We ask at which isotropic strain the width of the top valence band of GaSb (zinc blende) reaches 3.43 eV, within 0.02 eV, and answer with r2SCAN calculations in the unnamed code. Runs are available at -3, -2.5, -1.5, -0.5 and 0 % and at no other setting.

The search begins at 0 %, which gives 3.21 eV.

Because the first run sits at an extreme setting and falls short of the target, every remaining candidate lies on one side of it. The next run uses -0.5 % and yields 3.28 eV.

Drawing a straight line through the last two results places the target near -1.57 %. We take -1.5 %, the nearest setting we can use, and obtain 3.43 eV.

The value is close enough to the target, so the search concludes after three runs.